We sought which of 11 crystals that contain gallium has a minimum direct gap of 0.58 eV, within 0.06 eV, calculating the minimum direct gap one candidate at a time with LDA in CP2K 2026.2. The crystal structures used in these calculations had previously been relaxed at the PBE level. The table below gives the known mean atomic mass for all candidates.

| candidate | structure | mean atomic mass (u) |
|---|---|---|
| Al3Ga3Fe2 | P2/m | 50.2 |
| Ga2SeS2 | Imm2 | 56.5 |
| GaInO3 | C2/m | 46.5 |
| GaInCdO4 | R3m | 51.6 |
| Sc3GaN4 | P6_3mc | 32.6 |
| Ga2CdO4 | spinel | 45.1 |
| AlGaO3 | R-3 | 28.9 |
| GaInCdO4 | Imma | 51.6 |
| AlGa5N6 | P31m | 38.3 |
| Mg2GaInO5 | P6_3/mmc | 34.8 |
| Sc4AlGaN6 | C2 | 30.0 |

In earlier results for crystals that contain gallium, crystals with a higher mean atomic mass mostly had a smaller minimum direct gap, which guides the selection here.

Calculated first, Ga2CdO4 has a minimum direct gap of 1.55 eV. With the result above the target, we turned to GaInCdO4 (R3m), whose mean atomic mass of 51.6 u is higher, and found 0.44 eV. A linear estimate from the last two results places the target near a mean atomic mass of 50.8 u. The closest remaining candidate is Al3Ga3Fe2, with 50.2 u. It gives 0.61 eV. This crystal is therefore the one that was looked for, and the search ends after three runs.